In this protocol the longitudinal speed of sound of 12 crystals that contain molybdenum is calculated one crystal after the other with PET-OMAD-S in UPET until one of them reaches 5.69 km/s within 0.10 km/s. Earlier calculations provide the volume per atom for every candidate, and these values are collected in the table below.

```
candidate          volume per atom (Å³)
ZrTaMoSi6 (P2)                     14.5
NbMo3 (P4/mmm)                     15.8
NbMo (Cmmm)                        16.3
Hf3Ti3Mo2N4 (C2)                   13.3
MoSiN2 (R-3m)                       8.8
TaRuWMo (F-43m)                    15.4
Ta3WMo2 (Amm2)                     16.5
W3Mo5N8 (P-6m2)                     9.9
PtRhMo6 (Pm-3)                     15.1
ZrHfW2Mo2 (Imm2)                   17.9
Ti2TaMoSi4 (Pmm2)                  14.7
TiTa2MoC2 (P3m1)                   13.0
```

The choice of candidate follows a trend seen in earlier results for crystals that contain molybdenum: where the volume per atom is larger, the longitudinal speed of sound is mostly lower.

The search starts with Ti2TaMoSi4, whose longitudinal speed of sound is calculated to be 5.97 km/s. Because the last result is too high, we move to PtRhMo6, whose volume per atom of 15.1 Å³ is larger. The calculation yields 5.67 km/s. This lies within the tolerance around the target of 5.69 km/s, so this crystal is the one sought, found after two runs.